The question here is at which biaxial strain in the (001) plane the volume per atom of Al2WMo (C2/m) reaches 14.79 Å³, within 0.04 Å³. We answer it with PBEsol calculations in VASP. Keep in mind that calculations can be run only at -2, -1, 0, +1 and +2 %, so the answer has to be one of these settings.

The first run, at 0 %, gives 15.01 Å³.

The result so far is too high, and stretching a crystal usually gives it more volume. On that basis the search continues with -1 %, which returns 14.80 Å³.

Since this is within the tolerance, we stop here.